Which of 14 films that contain oxygen has an ionisation energy of 7.7 eV, within 0.2 eV? You calculate the ionisation energy for one candidate at a time with PBEsol in GPAW 26.7.0. Previous calculations supply the mean nearest-neighbour distance of all candidates, listed below.

| candidate | crystal structure | film | mean nearest-neighbour distance (Å) |
|---|---|---|---|
| Nb2O5(010) | Pmmn | 6.4 Å | 1.85 |
| CO2(0001) | P3_121 | 6.1 Å | 1.32 |
| MgZnO2(010) | Pmc2_1 | 5.6 Å | 1.89 |
| CdPbO2(010) | P2_1/m | 6.0 Å | 2.07 |
| TiO2(001) | P4_2/mnm | 7.4 Å | 1.87 |
| AlInO3(010) | Cc | 6.1 Å | 1.79 |
| ScInO3(11-20) | R3c | 10.8 Å | 2.05 |
| TaAlTeO3(001) | – | 10 Å, Te at the surface | 2.02 |
| SiO2(110) | C222_1 | 4.3 Å | 1.64 |
| HfSO(001) | P2_13 | 5.7 Å | 2.10 |
| MgTa2O6(001) | P4_2/mnm | 9.2 Å | 1.89 |
| LuYO3(11-20) | P6_3/mmc | 5.5 Å | 2.12 |
| TiSiO4(100) | Cmmm | 6.2 Å | 1.76 |
| ZrHfO4(001) | P2_1/c | 5.4 Å | 1.96 |

We pick candidates with a simple rule that holds for films that contain oxygen: a larger mean nearest-neighbour distance usually comes with a lower ionisation energy.

1. First you compute HfSO(001) and get 5.8 eV.
2. The result lies below the target. You move to a smaller mean nearest-neighbour distance and pick Nb2O5(010) (1.85 Å), which yields 5.8 eV.
3. That is too low, so the next candidate has a smaller mean nearest-neighbour distance: SiO2(110), with 1.64 Å. It gives 8.4 eV.
4. Joining the last two results by a straight line, you expect the target at a mean nearest-neighbour distance of about 1.70 Å. You pick TiSiO4(100), at 1.76 Å, and get 7.8 eV.

With 7.8 eV, TiSiO4(100) is close enough to 7.7 eV, and you stop after four runs.